Using PET-MAD-S 1.6 in UPET 0.3.1, we search for the pressure at which the isotopically pure lattice thermal conductivity at 300 K of SrZn2P2 (P-3m1) equals 13.1 W/(m K) to within 0.5 W/(m K). In answering this, we are restricted to the settings at which a run can be made, namely 0, 3, 6 and 12 GPa.

Our first run is made at 0 GPa and returns 9.6 W/(m K). The first run was made at one end of the range of settings, and its value came out too low. Only settings on one side of it are left to try, so we turn next to 6 GPa, which gives 16.3 W/(m K).

Fitting a straight line to the last two points, we expect the target at about 3.1 GPa, so the next run is at 3 GPa, the nearest available setting. It yields 13.3 W/(m K). This meets the target of 13.1 W/(m K) within the tolerance, which brings the search to an end.